Which biaxial strain in the (0001) plane brings the volume per atom of LuSi2 (P6/mmm) to 18.321 Å³ within 0.020 Å³? PBE runs in GPAW decide it. Choice of setting is restricted to 0, +0.5, +1 and +1.5 %.

Run 1, at +1 %, gives 18.545 Å³. The value is too high. Since stretching a crystal usually gives it more volume, the next setting is +0.5 %, which gives 18.431 Å³. A straight line through the last two results points to about +0.02 %. 0 % is the nearest setting and gives 18.328 Å³. This lies within tolerance. No further runs are needed.